Screening crystals of space group P1 by band gap

The question is which of 9 crystals of space group P1 has a band gap of 4.84 eV, within 0.10 eV. The band gap is calculated with PBE0 in VASP, one candidate at a time. The structures used here were relaxed beforehand with PBEsol. Each candidate's mean atomic mass is known beforehand and listed here.

| candidate | mean atomic mass (u) |
|---|---|
| Ge6TeSe3S2 | 72.0 |
| Mg4Si2GeSnN8 | 28.5 |
| Mg3ZnSi4As8 | 53.1 |
| HfSiGe4Sn2O16 | 41.3 |
| Li2AlGaTe2Se2 | 65.5 |
| Mg3ZnSi4P8 | 31.2 |
| SiGe2SnO8 | 35.0 |
| YSc2InN4 | 43.7 |
| Mg3ZnSi4N8 | 22.7 |

Earlier results for crystals of space group P1 point to a rule that holds for most of them: a higher mean atomic mass goes with a smaller band gap. The candidates were picked on that basis. For YSc2InN4, the first candidate, the result is 2.53 eV. The result is below the target, so I took Mg3ZnSi4N8, with a lower mean atomic mass of 22.7 u. It gives 5.95 eV. The last two results give a linear estimate of about 29.5 u for the mean atomic mass. Among the remaining candidates, Mg4Si2GeSnN8 is nearest at 28.5 u. It gives 4.91 eV. So this crystal is the one that was wanted, and no further candidates need to be checked.